Target: a band gap of 0.63 eV, within 0.10 eV, among 12 crystals that contain gallium. Each candidate is calculated with LAK in VASP 6.6.1, one after the other. Before these calculations, all structures had been relaxed with PBE.

The table below gives the known mean atomic mass for every candidate.

| candidate | mean atomic mass (u) |
|---|---|
| ScAl2GaN4 (Pm) | 28.1 |
| GaInS3 (R3c) | 56.1 |
| GaInAs2 (C2) | 83.6 |
| Al2Ga3N5 (I-4m2) | 33.3 |
| GaBSbN3 (P3m1) | 40.7 |
| AlGa2Sb3 (P6_3mc) | 88.6 |
| GaSn2N (P6_3/mmc) | 80.3 |
| GaTlAu (Imma) | 157.0 |
| LuGaO3 (I4/mcm) | 58.5 |
| Al6GaSbAs6 (Imm2) | 57.4 |
| Sr2GaCdBi4 (I-4m2) | 149.2 |
| GaFe3 (Cu3Au type) | 59.3 |

In crystals that contain gallium, the band gap is mostly smaller when the mean atomic mass is higher, as earlier results show. The search uses this trend to pick candidates. Calculation of GaInS3 comes first and gives 1.10 eV. With the value too high, LuGaO3 follows, with a higher mean atomic mass of 58.5 u. It yields 4.46 eV. For LuGaO3, the result moved the wrong way. The mean atomic mass is therefore not the only factor, and the search continues. Since the value is above the target, a crystal with a higher mean atomic mass is chosen next. This is Sr2GaCdBi4, at 149.2 u, and it gives 0.00 eV. Since the value is below the target, a crystal with a lower mean atomic mass is chosen next. This is AlGa2Sb3, at 88.6 u, and it gives 0.59 eV. With this value inside the tolerance, the crystal is the one sought, and the workflow finishes after four runs.